Films that contain lithium screened for ionisation energy

Which of 13 films that contain lithium has an ionisation energy of 3.34 eV, within 0.20 eV? The ionisation energy is calculated with LDA in VASP, one candidate at a time. The geometries come from a prior relaxation with PBEsol. Values of band gap from earlier calculations are available for all candidates and are shown in the following table.

| candidate | crystal structure | film | band gap (eV) |
|---|---|---|---|
| Sr2Li2TeC(100) | Pmn2_1 | 8.2 Å | 0.268 |
| LiAsSe2(110) | C2/m | 10.8 Å | 0.475 |
| LiNbO3(0001) | R-3 | 14.2 Å | 3.934 |
| LiBiO3(11-20) | R-3c | 5.4 Å | 0.497 |
| Li3ICl2(110) | I4/mmm | 13.7 Å | 4.531 |
| RbLiSe(100) | P4/nmm | 11.4 Å | 1.935 |
| CaLiP(10-10) | P-62m | 12.0 Å | 0.925 |
| LiTaO3(11-20) | R3c | 10.3 Å | 3.441 |
| Li4NCl(11-20) | R-3m | 5.4 Å | 1.378 |
| NaLi5P2(11-20) | P3m1 | 4.3 Å | 0.613 |
| LiGaO2(001) | I4_1/amd | 8.5 Å | 1.425 |
| LiAlO2(001) | P4_12_12 | 4.7 Å | 3.488 |
| LiGaS2(010) | Pna2_1 | 15.8 Å | 2.774 |

Earlier results for films that contain lithium show that those with a larger band gap mostly have a higher ionisation energy. This guides the choice of candidates.

The search begins with Sr2Li2TeC(100), which gives 2.71 eV.

Too low. Next is CaLiP(10-10), whose band gap is larger at 0.925 eV. Result: 3.09 eV.

Linear estimate from the last two results: a band gap of about 1.357 eV. Nearest remaining candidate: Li4NCl(11-20) (1.378 eV). Result: 3.23 eV.

This crystal fits the requirement within the tolerance, which completes the search after three runs.